## Yttrium vacancies: selection by defect formation energy

This search covers 11 yttrium vacancies. The target is a defect formation energy of 4.308 eV, within 0.300 eV, calculated with PET-OMat-S in UPET 0.3.1 for one candidate at a time.

The outward shift of the neighbours of every candidate is known from previous calculations and is tabulated as follows.

```json
[
  {"candidate": "YNi2B2C", "crystal structure": "I4/mmm", "defect": "Y vacancy, cell of 29 atoms", "mean outward shift of neighbours (Å)": 0.1},
  {"candidate": "Y2Sc3InN6", "crystal structure": "Cm", "defect": "Y vacancy (site 1 of 2), cell of 23 atoms", "mean outward shift of neighbours (Å)": 0.1},
  {"candidate": "Y3AlGaN5", "crystal structure": "Cm", "defect": "Y vacancy (site 3 of 3), cell of 29 atoms", "mean outward shift of neighbours (Å)": 0.2},
  {"candidate": "YCu3Te3", "crystal structure": "R-3", "defect": "Y vacancy, cell of 27 atoms", "mean outward shift of neighbours (Å)": 0.0},
  {"candidate": "YGa2", "crystal structure": "P6/mmm", "defect": "Y vacancy, cell of 23 atoms", "mean outward shift of neighbours (Å)": 0.0},
  {"candidate": "YCo2Ge2", "crystal structure": "I4/mmm", "defect": "Y vacancy, cell of 24 atoms", "mean outward shift of neighbours (Å)": 0.0},
  {"candidate": "YB6", "crystal structure": "Pm-3m", "defect": "Y vacancy, cell of 27 atoms", "mean outward shift of neighbours (Å)": 0.0},
  {"candidate": "NaYS2", "crystal structure": "R-3m", "defect": "Y vacancy, cell of 27 atoms", "mean outward shift of neighbours (Å)": 0.1},
  {"candidate": "YMg2", "crystal structure": "P6_3/mmc", "defect": "Y vacancy, cell of 35 atoms", "mean outward shift of neighbours (Å)": 0.0},
  {"candidate": "YHSe", "crystal structure": "P-6m2", "defect": "Y vacancy, cell of 23 atoms", "mean outward shift of neighbours (Å)": 0.1},
  {"candidate": "Y2Mg", "crystal structure": "R32", "defect": "Y vacancy (next to 6 Mg and 6 Y), cell of 23 atoms", "mean outward shift of neighbours (Å)": 0.0}
]
```

Previous calculations on yttrium vacancies show a tendency for the defect formation energy to be higher when the outward shift of the neighbours is larger, and this informs the selection.

First, the Y vacancy in YMg2 is calculated, giving 1.544 eV.

Since the result is too low, the Y vacancy in YNi2B2C is chosen next for its larger outward shift of the neighbours of 0.1 Å. The result is 4.453 eV.

This matches the target of 4.308 eV within the tolerance, so the search is complete.